We look for a mean nearest-neighbour distance of 2.782 Å, within 0.040 Å, among 11 crystals of space group P-3m1. Each candidate gets its own MACE-MPA-0 calculation in MACE.

Each candidate's mean atomic mass is already available. The table shows it:

| candidate | mean atomic mass (u) |
|---|---|
| Al6Co2CuIr3 | 76.7 |
| Fe3Co6Si2Ge | 54.2 |
| Sr3HfTi2O9 | 45.4 |
| ZnSnPb4Te6 | 148.2 |
| LaSc2AlO6 | 35.2 |
| MgCdSe2 | 73.7 |
| LaYTi2O6 | 42.0 |
| CoNiPd | 74.7 |
| W2Mo | 154.5 |
| Rb3I2Br | 98.4 |
| Sr2NbBiTe6 | 124.3 |

Among crystals of space group P-3m1, those with a higher mean atomic mass mostly have a larger mean nearest-neighbour distance. We use this trend to choose the next candidate.

We start with ZnSnPb4Te6, which gives 3.166 Å. Above target. We move to a lower mean atomic mass and calculate Rb3I2Br, at 98.4 u. This gives 3.622 Å. With Rb3I2Br, the value went the wrong way. The mean atomic mass alone does not decide the outcome. We go on. Since the result is too high, the next choice is LaYTi2O6, with a lower mean atomic mass of 42.0 u. The calculation gives 2.053 Å. A linear estimate from the last two results points to a mean atomic mass of about 68.2 u. The closest candidate left is MgCdSe2, with 73.7 u. Its result is 2.805 Å. This is within the tolerance. The search is complete.